Target band gap for Zr2SiGeO8 (I-4): a scan over biaxial strain in the (110) plane

At which biaxial strain in the (110) plane does Zr2SiGeO8 (I-4) have a band gap of 5.73 eV, to within 0.02 eV? We address this with HSE06@PBE calculations in GPAW. Structural relaxation was done separately, using PBE. Only the settings -1.5, 0, +1.5 and +3 % were available for the runs.

At 0 %, the calculation yields 6.03 eV. The result is above the target. With only one point, the direction is unknown. A run at +1.5 % gives 5.89 eV. Fitting a straight line to the last two runs points to about +3.2 %. We take +3 % as the nearest option. The result is 5.72 eV. The result is within the tolerance. No further runs are needed.